For ZrN (rock salt), the biaxial strain in the (001) plane is varied until the calculated volume per atom equals 12.65 Å³ within 0.03 Å³. All runs use r2SCAN in VASP 6.6.1. Calculations are available only at the following settings: 0, +1, +2 and +3 %.

The search begins at 0 %, which gives 12.07 Å³.
At this stage the result is too low. It is known that stretching a crystal usually gives it more volume. The search therefore moves to +1 %, where the value is 12.27 Å³.
A straight line through the last two runs reaches the target at about +2.9 %. The nearest available setting is +3 %, which gives 12.65 Å³.
This is within the tolerance of the target, and the search ends.